At which pressure does the volume per atom of NaPTeSe (P3m1) come to 28.48 Å³, within 0.20 Å³? Calculations with PBE, run in GPAW 26.7.0, are used to settle this. The available settings are 0, 1.5, 3 and 4.5 GPa, and runs at any other setting are not possible.

Starting at 0 GPa, the workflow obtains 32.33 Å³. It is known that pressure lowers the volume per atom. With the value so far too high, the workflow continues on the side this indicates and calculates 1.5 GPa, which yields 30.68 Å³. Drawing a straight line through the two most recent results puts the target near 3.5 GPa, so the next run uses the closest available setting, 3 GPa, and obtains 29.40 Å³. From the last two points, a linear estimate places the target at roughly 4.1 GPa. The run at 4.5 GPa, the closest setting on offer, returns 28.35 Å³. This meets the target within the allowed tolerance, and the search ends with four runs in total.

Each run mentioned above appears in the table below, listed in the order of execution.

```
pressure (GPa)  volume per atom (Å³)
0                              32.33
1.5                            30.68
3                              29.40
4.5                            28.35
```